# Finding the pressure that gives FeCo (CsCl type) a chosen Fermi velocity

The question is this. At which pressure does the Fermi velocity of FeCo (CsCl type) reach 3.772 ×10⁵ m/s, within 0.006 ×10⁵ m/s? We answer it with calculations using PBE in VASP. Not every setting can be computed. The runs are limited to 0, 5, 10 and 15 GPa.

The first run, at 0 GPa, gives 3.818 ×10⁵ m/s.

The first setting tried was the outermost one available. The value it produced was too high. Only one direction is left open. The next run uses 5 GPa and returns 3.772 ×10⁵ m/s. The result lies within the tolerance, so no further runs are needed.